## Progress on matching a set mean nearest-neighbour distance among crystals of space group P6_3/mmc that contain carbon

Which of 10 crystals of space group P6_3/mmc that contain carbon has a mean nearest-neighbour distance of 2.4864 Å, within 0.0200 Å? To answer this, we calculated the mean nearest-neighbour distance of the candidates one at a time, with LDA in CP2K. We started from the known mean atomic mass of all candidates, given in the table below.

```
candidate  mean atomic mass (u)
SiC                          20
Ti2SnC                       57
Zr2TlC                      100
TiC                          30
Zr2SeC                       68
SnC                          65
Ti2GeC                       45
V2GaC                        46
Ti2SiC                       34
Ti3SiC2                      33
```

Among crystals of space group P6_3/mmc that contain carbon, a higher mean atomic mass has generally gone together with a larger mean nearest-neighbour distance in earlier results, so the search was steered accordingly.

A first calculation, for Zr2SeC, yielded a mean nearest-neighbour distance of 2.4144 Å.

With the value below the target, we moved to Zr2TlC, whose mean atomic mass of 100 u is higher, and found 2.4860 Å.

This is the crystal that was sought, so the search ended here after two runs.